Among 10 crystals that contain germanium, I looked for one with a density of 4.731 g/cm³ within 0.100 g/cm³, calculating the density with SevenNet-0 in SevenNet for one candidate at a time.

I list below the mean atomic mass of each candidate, which is known in advance.

```
candidate,mean atomic mass (u)
Li2MgGeO4 (C2/m),21.85
Ge3Sn (P-4m2),84.15
YTaSiGeO8 (I-4m2),41.55
NiPdSiGe (Pmm2),66.46
Si2GeSn3N8 (Pm),42.64
Hf2SiGeO8 (P2/m),48.81
GeTe (rock salt),100.11
Ge2SnO3 (I4/mmm),51.99
BaGe2O5 (P-1),45.32
ZrSiGe2O6 (Pmm2),36.06
```

Within crystals that contain germanium, earlier calculations show that the density mostly rises together with the mean atomic mass, such that a higher mean atomic mass means a higher density. The search followed this trend.

My first calculation was for BaGe2O5, giving 5.696 g/cm³.

Since the result is above the target, the next candidate was Li2MgGeO4, with a lower mean atomic mass of 21.85 u. This gave 3.970 g/cm³.

A straight line through the last two results puts the target at a mean atomic mass of about 32.20 u. Of the remaining candidates, ZrSiGe2O6 comes closest, at 36.06 u, and it gave 4.750 g/cm³.

This matches the target of 4.731 g/cm³ within the tolerance, so the search ended here after three runs.